For Y2Zr2O7 (Fd-3m), the biaxial strain in the (001) plane is varied until the mean nearest-neighbour distance equals 2.1236 Å within 0.0009 Å. Each run is an r2SCAN+rVV10 calculation in the unnamed plane-wave code. The set of permitted settings is -2.4, -1.6, -0.8 and 0 %. Runs outside this set are not possible.

The first run, at 0 %, gives 2.1296 Å. Stretching a crystal usually moves its atoms apart. With the value too high, this points to -1.6 % as the next setting. Result: 2.1177 Å. The last two runs, joined by a straight line, give an estimate of about -0.81 %. The next run is at -0.8 %, the nearest setting available, and gives 2.1237 Å. The result meets the target of 2.1236 Å within tolerance. The search ends after three runs.